Locating a desired volume per atom among crystals that contain bromine

This search covered 13 crystals that contain bromine and sought a volume per atom of 31.1 Å³, within 1.0 Å³. Each candidate was calculated individually with PBE using VASP.

For all candidates, the mean atomic mass was available beforehand and is listed below.

\begin{tabular}{lrr}
\hline
candidate & structure & mean atomic mass (u) \\
\hline
RbPbI2Br & P4/mmm & 125.3 \\
Cs2SnI3Br3 & Fmm2 & 111.7 \\
KGaBr3 & R3c & 69.7 \\
CsRbPtBr3Cl3 & R3m & 84.4 \\
K2CuBr2Cl & P3m1 & 56.2 \\
TlBr & zinc blende & 142.1 \\
Cs2ZrBr2F4 & P4/mmm & 65.9 \\
CoNiPBr & P3m1 & 57.1 \\
Cs2Ca2Br5Cl & I4/mmm & 78.1 \\
RbBr & rock salt & 82.7 \\
K2SnBr6 & P2\_1/c & 75.1 \\
KNi2PBr & I4mm & 53.5 \\
LiBr & rock salt & 43.4 \\
\hline
\end{tabular}

Candidates were chosen according to earlier findings for crystals that contain bromine, in which a higher mean atomic mass mostly accompanied a larger volume per atom. First, 44.5 Å³ was obtained for Cs2SnI3Br3. This result was too high, so a crystal with a lower mean atomic mass was taken next: K2SnBr6, with 75.1 u, gave 36.3 Å³. A linear estimate based on the last two results gave a mean atomic mass of about 51.9 u. The candidate KNi2PBr, with 53.5 u, was closest and resulted in 20.5 Å³. Drawing a straight line through the last two results gave an estimated mean atomic mass of about 68.0 u. The closest remaining candidate was KGaBr3, with 69.7 u, which gave 31.8 Å³. The result met the target of 31.1 Å³ within the tolerance, and this crystal was taken as the one sought.